The task was to find the pressure that brought the volume per atom of BaZnF4 (R-3m) to 12.1 Å³, within 0.1 Å³. Each run was a PBEsol calculation done in GPAW 26.7.0. We could only run calculations at 0, 5, 10 and 15 GPa, so we limited the search to these settings.

We started at 0 GPa and got 14.8 Å³.

We were too high at this stage. Since pressure lowers the volume per atom, we moved to 10 GPa, on the side that should correct this. That run gave 13.4 Å³.

The last two runs defined a straight line, which met the target at about 19.3 GPa. We chose 15 GPa as the nearest setting, and it gave 12.1 Å³.

This met the target of 12.1 Å³ within the tolerance, so we stopped.